Out of 10 films with (11-20) faces, which one comes to a surface energy of 1.21 J/m², within 0.03 J/m²? We check the candidates one after another with PBEsol in GPAW. Previous calculations provide a starting point: the mean nearest-neighbour distance of each candidate, shown here.

```
candidate	crystal structure	film	mean nearest-neighbour distance (Å)
Li2AlAuAs2(11-20)	R3m	4.3 Å	2.5031
Ga2CS(11-20)	R3m	7.0 Å	2.0551
AgBiS2(11-20)	R-3m	8.0 Å	2.4692
MgGeN2(11-20)	P3m1	8.0 Å	1.8673
GaInS3(11-20)	R3c	6.4 Å	2.3507
Al2GaCu2(11-20)	P3m1	4.1 Å	2.4864
CdPb(11-20)	WC type	6.8 Å	2.9992
BiP(11-20)	R3m	10.2 Å	2.6314
SiPbC2(11-20)	P3m1	8.5 Å	1.9905
TiSiC2(11-20)	P3m1	4.9 Å	1.8710
```

Previous results give us a rule of thumb for films with (11-20) faces. When their mean nearest-neighbour distance is larger, their surface energy is mostly lower, and this guides the choice.

Al2GaCu2(11-20) goes first, and its surface energy comes out at 1.07 J/m².

Since the value falls short, we look for a smaller mean nearest-neighbour distance and choose GaInS3(11-20), with 2.3507 Å. Its result is 0.43 J/m².

The result for GaInS3(11-20) moved away from the target, against the rule of thumb, so the mean nearest-neighbour distance is not all that counts. The search goes on. Since the value falls short, we look for a smaller mean nearest-neighbour distance and choose MgGeN2(11-20), with 1.8673 Å. Its result is 1.23 J/m².

That settles it: this crystal is the one we were after.